The question was which of 11 crystals of space group I4/mmm had a mean nearest-neighbour distance of 2.71 Å, within 0.03 Å. I calculated the mean nearest-neighbour distance for one candidate at a time with PBE in VASP. The mean atomic mass of each candidate was already known and is listed below.

```
candidate      mean atomic mass (u)
Ba2SrHf4PbO12                 73.77
Ni2Ir3Si10                    64.99
LuPb2                        196.46
AlSn2                         88.13
MnFeNi2                       57.04
ZnGa2Ir2                     117.85
YRu2P2                        70.60
BaVBi2                       151.56
Zn3Sn                         78.71
Mg2Pb3Se5                    106.51
BaCaAs                        84.11
```

For crystals of space group I4/mmm, a higher mean atomic mass had mostly gone with a larger mean nearest-neighbour distance in earlier results. I chose candidates with that in mind. The first candidate was Ba2SrHf4PbO12, and its mean nearest-neighbour distance came out as 2.25 Å. That was too low, so I took a crystal with a higher mean atomic mass next: ZnGa2Ir2, with a mean atomic mass of 117.85 u. It gave 2.60 Å. The result was below the target, so the next candidate needed a higher mean atomic mass. I chose BaVBi2 (151.56 u), which gave 3.13 Å. After three runs, I stopped the search with nothing found. The target was 2.71 Å. The results and the search rule put the wanted mean atomic mass between 117.85 u and 151.56 u, and no candidate left untried had a mean atomic mass there. The nearest we got was ZnGa2Ir2, with 2.60 Å.